# Finding a target minimum direct gap among crystals that contain bismuth

Using PBEsol in VASP, we calculate the minimum direct gap of candidates from a set of 13 crystals that contain bismuth, one at a time, until one lies within 0.1 eV of 0.7 eV. The table below lists the formation energy of each candidate, taken from earlier calculations.

| candidate | formation energy (eV/atom) |
|---|---|
| TiCoBi (half-Heusler) | -0.3590 |
| KHf2BiO6 (I-42m) | -2.7559 |
| K4CdBi2 (R-3m) | -0.3436 |
| MgZnBi4O12 (Pm) | -1.0723 |
| Ba2NbBiO6 (Pmm2) | -2.4588 |
| Na2BiSbTe4 (C2/m) | -0.4793 |
| AlFe2BiO6 (R3) | -1.6381 |
| CaYbMg4Bi4 (C2/m) | -0.5836 |
| Ba2BiSbO6 (R-3) | -2.1420 |
| Sc2GaBiN4 (C2/m) | -0.7423 |
| AgBiTe2 (R3m) | 0.0400 |
| GaBiO3 (Imma) | -1.5776 |
| Ba2VBiO6 (I4/m) | -2.3853 |

We can use a trend from earlier results here. For crystals that contain bismuth, those with a higher formation energy mostly have a smaller minimum direct gap.

Our first candidate, Ba2VBiO6, gives a minimum direct gap of 0.9 eV. Too high. We pick Ba2BiSbO6, whose formation energy is higher at -2.1420 eV/atom, and obtain 2.7 eV. The result for Ba2BiSbO6 breaks the rule of thumb, a reminder that the formation energy is not the only factor. The search continues. We are above the target. The next crystal, AgBiTe2, has a higher formation energy (0.0400 eV/atom) and gives 0.7 eV. This is the crystal we were looking for, so the search stops here.